At what share of Sr replaced by Ca does the lattice parameter b of Sr2InPd2 (C2/c) reach 5.91 Å, within 0.02 Å? Calculations with PBEsol in VASP were used to find out. Calculations are available only at the following settings: 0, 25, 50, 75 and 100 %.

The first run, at 75 %, gives 5.77 Å.

That is too low, and one run alone does not show which way to move, so a second run was made at 100 %. It gives 5.68 Å.

A straight-line estimate through the last two runs lands at about 36 %. Since 25 % is the nearest available setting, that was run next, giving 5.92 Å.

The search is finished: the result lies within the tolerance, reached in three runs.

For reference, here are the runs from this entry in the order in which they were done.

| share replaced (%) | b (Å) |
|---|---|
| 75 | 5.77 |
| 100 | 5.68 |
| 25 | 5.92 |